For CdS (wurtzite), the share of Cd replaced by Zn is sought at which the volume per atom equals 25.128 Å³ to within 0.400 Å³. The calculations employ PBE and were run in SIESTA 5.4.2. It should be noted that results can be obtained only at 0, 33.3, 66.7, 83.3 and 100 %.

The initial run was made at 83.3 % and produced 21.481 Å³. As the value is too low and the direction of the dependence is not yet known, a second run followed at 100 %, with the result 20.630 Å³. On a straight-line estimate through the last two results, the target lies at about 12 %. The next run was therefore made at 0 %, the nearest possible setting, and gave 26.403 Å³. A linear estimate from the last two results places the target at about 22 %. The run was made at 33.3 %, the closest setting available, and yielded 24.317 Å³. The search ends without a setting that satisfies the tolerance. The target of 25.128 Å³ falls between the results for the adjacent settings 0 % and 33.3 %, and both remain outside the tolerance. Of these, 33.3 % comes closest, giving 24.317 Å³. A straight line between the two results would reach the target at about 20 %.